### Finding the pressure that gives AlRu (CsCl type) a desired mean nearest-neighbour distance

The question here is at which pressure the mean nearest-neighbour distance of AlRu (CsCl type) reaches 2.5877 Å, within 0.0020 Å. Calculations with PBE in CP2K are used to answer it. Calculations are available only at the following settings: 0, 3, 6 and 12 GPa.

A first calculation at 0 GPa yields 2.6002 Å.
The value so far is too high. Since pressure usually brings the atoms closer together, the next setting to try is 6 GPa, which gives 2.5762 Å.
A linear estimate from the last two points puts the target near 3.1 GPa, so we run at 3 GPa, the closest setting, and obtain 2.5878 Å.
Since this agrees with 2.5877 Å within the tolerance, the search is complete after three runs.